The task is to find the pressure that brings the mean nearest-neighbour distance of CaSiO3 (cubic perovskite) to 1.936 Å, within 0.002 Å. Each run is an AM05 calculation in SIESTA. Runs are available only at 0, 3, 6 and 9 GPa.

The first run, at 3 GPa, gives 1.932 Å. At this point the value is too low. A known fact helps here: pressure usually brings the atoms closer together. It points the search toward 0 GPa. The value for 0 GPa is 1.941 Å. 0 GPa and 3 GPa are neighbouring settings. The target of 1.936 Å lies between their results. Neither result is within the tolerance. The closest run is 3 GPa, at 1.932 Å. A straight line between the two results reaches the target at about 1.7 GPa.